### Tuning the transverse strain of CoPt3 (Cu3Au type) by strain along [110] under uniaxial stress

At which strain along [110] under uniaxial stress does the transverse strain of CoPt3 (Cu3Au type) come to -0.24 %? The tolerance is 0.05 %. Runs are done with PBEsol in VASP. The choice is limited to -1.5, -0.75, +0.75 and +1.5 %. Runs at other settings are not possible.

At -1.5 %, the first calculation gives 0.46 %. The value so far is too high. It is known that a crystal that is stretched in one direction usually shrinks across it. So the next setting is +0.75 %. It gives -0.23 %. The target was -0.24 %. This result is within the tolerance. No further runs are needed.